### Finding the biaxial strain in the (100) plane that gives AlB2N3 (I-4m2) a chosen c-axis lattice thermal conductivity at 300 K

For AlB2N3 (I-4m2), what biaxial strain in the (100) plane gives a c-axis lattice thermal conductivity at 300 K of 117 W/(m K) within 2 W/(m K)? Calculations with PET-OMat-S, done in UPET 0.3.1, will tell us. Keep in mind that the search is limited to the settings -1, -0.5, 0, +0.5 and +1 %, because runs can only be carried out at these.

A first run at -1 % returns 124 W/(m K).

We started at the edge of the range of settings. That result was too high, which left only the settings on one side as candidates. Of these, 0 % came next, with a result of 111 W/(m K).

Assuming the result changes linearly through the last two runs, the target lies at about -0.46 %. Using the nearest possible setting, -0.5 %, we obtain 117 W/(m K).

This meets the target within the tolerance, and the search stops here. All together, three runs were made.